Search for a target minimum direct gap among crystals of space group Pmm2

Which of 13 crystals of space group Pmm2 has a minimum direct gap of 1.08 eV, to within 0.08 eV? The minimum direct gap is obtained candidate by candidate from PBEsol calculations in VASP.

The volume per atom of every candidate is known from earlier calculations and is given in the following table.

```
candidate	volume per atom (Å³)
Al2In4As3P3	24.91
Al4BiSbP2	25.04
CaZr2PbS6	24.96
KLaZr2O6	14.04
YSc2InN4	12.34
Al5GaAs6	22.89
Sr2TaBiO6	16.66
BeCd2HgSe4	25.07
YAgSO	17.87
Zr3HfS8	19.93
LiZr2BiSe6	28.45
ZrTi2Pb3O9	13.30
Cd4TeSe3	29.64
```

For crystals of space group Pmm2, previous results show a smaller minimum direct gap in most cases where the volume per atom is larger. This relation directs the search.

The initial calculation, for Al4BiSbP2, yields 0.23 eV. This is too low, so a crystal with a smaller volume per atom is taken next: Zr3HfS8, whose volume per atom is 19.93 Å³. It gives 0.84 eV. A linear estimate from the last two results puts the target near a volume per atom of 17.92 Å³. The nearest remaining candidate is YAgSO, at 17.87 Å³, which yields 1.05 eV. This crystal thus meets the target of 1.08 eV within the tolerance and ends the search after three runs.